The question here is at which pressure the mean nearest-neighbour distance of PtIr5W6 (Pmm2) reaches 2.734 Å, within 0.001 Å. I answer it with calculations using PET-OMat-S in UPET 0.3.1. For reference, the settings that can be run are 0, 2.5, 5 and 10 GPa. Values in between cannot be computed directly.

First run: at 5 GPa, the value is 2.721 Å. The value so far is too low. Since pressure usually brings the atoms closer together, the next run moves to 2.5 GPa, which gives 2.727 Å.

A straight line through the last two runs reaches the target at about -0.4 GPa. The nearest available setting is 0 GPa, which gives 2.734 Å. The target of 2.734 Å is now met within the tolerance, so the search ends after three runs.